**Crystals of space group Amm2 that contain copper screened for a target mean nearest-neighbour distance**

Which of 10 crystals of space group Amm2 that contain copper has a mean nearest-neighbour distance of 2.5685 Å, within 0.0100 Å? The mean nearest-neighbour distance is calculated for one candidate at a time, with PET-OMAD-S in UPET.

Each candidate's mean atomic mass is available beforehand and is shown in the table.

| candidate | mean atomic mass (u) |
|---|---|
| Y3Mg3CuAg2 | 68.77 |
| La2Al4Cu3Ag3 | 75.00 |
| CuPS2 | 39.66 |
| TiNbCu4 | 65.83 |
| In2Cu3Ag | 88.02 |
| TaCuS3 | 68.14 |
| TaCuSe3 | 96.28 |
| TaCuTe3 | 125.46 |
| BaCaCu2O4 | 46.06 |
| CsRbCu2S4 | 59.21 |

For crystals of space group Amm2 that contain copper, earlier results indicate that a higher mean atomic mass mostly goes with a larger mean nearest-neighbour distance, and the choice of candidates is guided by this.

1. Starting with La2Al4Cu3Ag3, the mean nearest-neighbour distance is found to be 2.6816 Å.
2. Since the value lies above the target, CsRbCu2S4 follows, with its lower mean atomic mass of 59.21 u. It yields 2.4813 Å.
3. From the last two results, a linear estimate places the target near a mean atomic mass of 66.08 u. TiNbCu4, with 65.83 u, is the nearest candidate left and gives 2.5689 Å.

Since this is within the tolerance, this crystal is the one that was looked for.